Looking for a target band gap among crystals of space group Cc

The question here is which of 12 crystals of space group Cc has a band gap of 1.14 eV, within 0.20 eV. We calculate the band gap for one candidate at a time with HSEsol in VASP 6.6.1. All geometries were relaxed with PBEsol beforehand. We already have the mean atomic mass for each candidate, so we list it here:

```json
[
  {"candidate": "Li2MnO2F", "mean atomic mass (u)": 19.97},
  {"candidate": "YSbSe3", "mean atomic mass (u)": 89.52},
  {"candidate": "Mg2SiGeO6", "mean atomic mass (u)": 24.53},
  {"candidate": "ZnP2O6", "mean atomic mass (u)": 24.81},
  {"candidate": "Nb4AsP3", "mean atomic mass (u)": 67.43},
  {"candidate": "GaIn2As3", "mean atomic mass (u)": 87.35},
  {"candidate": "ScSbSe3", "mean atomic mass (u)": 80.73},
  {"candidate": "BiSbSe3", "mean atomic mass (u)": 113.53},
  {"candidate": "Al2AsP", "mean atomic mass (u)": 39.96},
  {"candidate": "In2Ag2GeS6", "mean atomic mass (u)": 64.58},
  {"candidate": "LaScBe2O5", "mean atomic mass (u)": 31.32},
  {"candidate": "LaYBe2O5", "mean atomic mass (u)": 36.20}
]
```

For crystals of space group Cc, earlier results suggest that the mean atomic mass and the band gap tend to move in opposite directions: a higher mean atomic mass mostly means a smaller band gap. That guides which candidate to try. Our first calculation is for Al2AsP. The result is 2.06 eV. The result is above the target, so we move to a higher mean atomic mass and try In2Ag2GeS6, at 64.58 u. It gives 1.85 eV. That is too high, so we pick a crystal with a higher mean atomic mass next: Nb4AsP3, whose mean atomic mass is 67.43 u. It gives 0.00 eV. After three runs, the search ends without a hit. The results and the search rule point to a mean atomic mass between 64.58 u and 67.43 u for the crystal we are after, and no candidate left on the list sits there. Closest result: In2Ag2GeS6, with 1.85 eV.